To find the pressure that brings the lattice parameter a of Zr2TiO6 (Immm) to 3.495 Å, within a tolerance of 0.002 Å, a sequence of LDA calculations was run with VASP 6.6.1. Calculations are available only at 0, 2.5, 5, 7.5 and 10 GPa, so the answer has to be drawn from these settings.

Starting at 0 GPa, one obtains 3.516 Å.

The result so far was too high, and since pressure usually shortens the lattice parameters, the next run used 5 GPa, which gave 3.495 Å. Since this meets the target of 3.495 Å within the tolerance, the search ended here, having required two runs in all.